# Screening crystals that contain antimony by effective hole mass

This section describes a search over 12 crystals that contain antimony. The target is an effective hole mass of 0.48 mₑ, with a tolerance of 0.05 mₑ, and each effective hole mass is computed with r2SCAN+rVV10 in VASP, one candidate at a time. The crystal structures had been relaxed with r2SCAN+D3(BJ) before these calculations.

For each candidate, the band gap from earlier calculations is listed here.

| candidate | structure | band gap (eV) |
|---|---|---|
| SbSBr | Pnma | 1.94 |
| BiSbTe2Se | P2_1/m | 0.34 |
| Bi5Sb3Se12 | Pm | 1.08 |
| SbPO4 | P2_1/m | 4.55 |
| Bi4Sb4Te5SeS6 | Pm | 0.65 |
| Bi2Sb4Te8Se | Cm | 0.45 |
| Bi4Sb4TeSe5S6 | Pm | 0.33 |
| BiSbTeSe2 | R3m | 0.77 |
| ScBiSb2Te6 | R3m | 0.69 |
| SbSCl | Pnma | 1.84 |
| Sc2BiSbTe6 | Pm | 0.79 |
| NaSbP2Se6 | C2 | 1.41 |

Among crystals that contain antimony, a larger band gap mostly goes with a larger effective hole mass, according to earlier results. This guided which candidate to try next.

1. We start with SbSBr, which gives 0.74 mₑ.
2. The result is above the target. We therefore pick NaSbP2Se6, whose band gap is smaller at 1.41 eV, and obtain 1.03 mₑ.
3. Here the result for NaSbP2Se6 went against the trend in band gap, moving away from the target. We take this into account and continue. To bring the value down, we take Bi4Sb4TeSe5S6, which has a smaller band gap (0.33 eV). This gives 0.49 mₑ.

This is the crystal we were looking for, so the search ends here.